Starting from 13 crystals of space group Fmm2, candidates were calculated one by one with PBEsol in VASP 6.6.1 to find one with a density of states near the Fermi level of 0.17 states/eV per atom, within 0.04 states/eV per atom.

Earlier calculations had already given the volume per atom for every candidate, as shown in the following table.

| candidate | volume per atom (Å³) |
|---|---|
| Sc2B2SbP3 | 18.1 |
| V3MoSi2 | 13.3 |
| Ta2W2Mo | 16.3 |
| K2HgSnTe2S2 | 36.5 |
| Zr5HfAgAu2 | 20.4 |
| Ti3MoSi2 | 14.8 |
| PtIr7 | 14.3 |
| Al3InPd2 | 16.9 |
| CoNi3B2 | 8.4 |
| Al3InCu2 | 15.7 |
| V3WSi2 | 13.3 |
| Al3InAu2 | 18.3 |
| Au2HgSnTe2S2 | 27.9 |

The choice of the next candidate was guided by earlier results for crystals of space group Fmm2: in these, a larger volume per atom was mostly found together with a lower density of states near the Fermi level.

First, K2HgSnTe2S2 was calculated, giving 0.12 states/eV per atom. Since the value was too low, Zr5HfAgAu2 was calculated next, as its volume per atom of 20.4 Å³ was smaller. The result was 0.58 states/eV per atom. Since the value was too high, Au2HgSnTe2S2 was calculated next, as its volume per atom of 27.9 Å³ was larger. The result was 0.17 states/eV per atom. This crystal satisfied the target within the tolerance, and no further candidates were checked.